# Searching crystals of space group Pnma for a wanted longitudinal speed of sound

The task is to find, among 11 crystals of space group Pnma, a crystal whose longitudinal speed of sound is 7.3 km/s to within 0.2 km/s. The longitudinal speed of sound is computed with MACE-MPA-0 in MACE, one crystal after another. Before starting, it helps to collect what earlier calculations tell us about the mean nearest-neighbour distance of each candidate:

| candidate | mean nearest-neighbour distance (Å) |
|---|---|
| Y2ZrO5 | 2.15 |
| TiTaSi | 2.58 |
| CuBiTe2 | 2.69 |
| TlAgTe | 3.04 |
| MgCuP | 2.49 |
| HfTaSi | 2.65 |
| LiMgP | 2.56 |
| Sc2O3 | 2.11 |
| Nb3C2 | 2.25 |
| ZrTaSi | 2.67 |
| HfNbSi | 2.66 |

What we know from crystals of space group Pnma is that a larger mean nearest-neighbour distance tends to come with a lower longitudinal speed of sound. The choice of candidates follows from this.

We start with MgCuP and obtain 6.0 km/s. As the value falls short of the target, the next candidate is chosen with a smaller mean nearest-neighbour distance. This is Nb3C2 (2.25 Å), which yields 6.8 km/s. The result is below target, so Y2ZrO5, with a smaller mean nearest-neighbour distance of 2.15 Å, is next. It gives 6.2 km/s. The result for Y2ZrO5 moved away from the target, against the rule of thumb. So the mean nearest-neighbour distance is not all that counts, and we continue the search. With the value too low, the next choice is Sc2O3, which has a smaller mean nearest-neighbour distance of 2.11 Å and gives 7.2 km/s. With 7.2 km/s, Sc2O3 is close enough to 7.3 km/s. The search took four runs.